Targeting a specified density in CoNi2Si6 (Immm) through control of strain along [010] under uniaxial stress

The question addressed is which strain along [010] under uniaxial stress brings the density of CoNi2Si6 (Immm) to 4.97 g/cm³, within 0.01 g/cm³. Answers are obtained from PET-MAD-S 1.6 calculations carried out in UPET. Calculations are available only at the following settings: -2, -1, 0, +1 and +2 %.

The search begins at 0 %, where the result is 5.02 g/cm³. So far the value is too high. It is known that stretching a crystal usually lowers its density. The search therefore moves to +2 %, and the result is 4.97 g/cm³. The result lies within the tolerance, so the search is concluded.